For SiGe2SnO8 (Cmmm), the strain along [010] under uniaxial stress is varied until the uniaxial stress comes to -3.65 GPa within 0.60 GPa. Runs use MACE 0.3.16 with MACE-MPA-0. Runs are possible only at -1.6, -0.8, +0.8 and +1.6 %.

At +0.8 %, the first calculation gives 2.92 GPa. The current value is too high. Since more stretching needs more tensile stress, the next run uses -1.6 %, which gives -6.75 GPa. The last two runs give a linear estimate of about -0.83 %, so the next run is at -0.8 %, the nearest available setting. It gives -3.28 GPa. With this result inside the tolerance, the search for -3.65 GPa is complete.